Selecting from crystals that contain magnesium by effective hole mass

Of 8 crystals that contain magnesium, the aim was to identify one with an effective hole mass of 4.6 mₑ, to within 0.2 mₑ. The effective hole mass was obtained with PBEsol in CP2K 2026.2, candidate by candidate. Relaxation of the crystal structures had been carried out beforehand with PBE. Before the search, the band gap of every candidate was available from earlier work, and these values were tabulated as follows.

| candidate | band gap (eV) |
|---|---|
| MgHfTa2O8 (C2) | 3.81 |
| SrLi8MgB4O12 (P2/m) | 4.41 |
| MgZn2HgTe4 (Cm) | 0.37 |
| MgMn2Se3 (Cmcm) | 0.72 |
| MgZnSn2O6 (R3) | 1.68 |
| MgSiO3 (R3c) | 4.71 |
| Mg2GeSnO6 (R3) | 2.83 |
| MgZn3Cd2O6 (R3) | 0.48 |

In selecting candidates, I relied on the trend found earlier for crystals that contain magnesium: those with a larger band gap mostly showed a larger effective hole mass. The calculation for MgZnSn2O6, the first candidate, gave 2.1 mₑ. To bring the value up, the search moved to a larger band gap: SrLi8MgB4O12, with 4.41 eV, gave 5.4 mₑ. A linear estimate from the last two results put the target near a band gap of 3.75 eV. The closest remaining candidate was MgHfTa2O8 (3.81 eV), which gave 2.5 mₑ. No candidate was found to meet the requirement. From the computed values and the search rule, the band gap of the wanted crystal was expected to lie between 3.81 eV and 4.41 eV. None of the candidates not yet calculated fell there. The best result remained 5.4 mₑ, obtained for SrLi8MgB4O12, after three runs in total.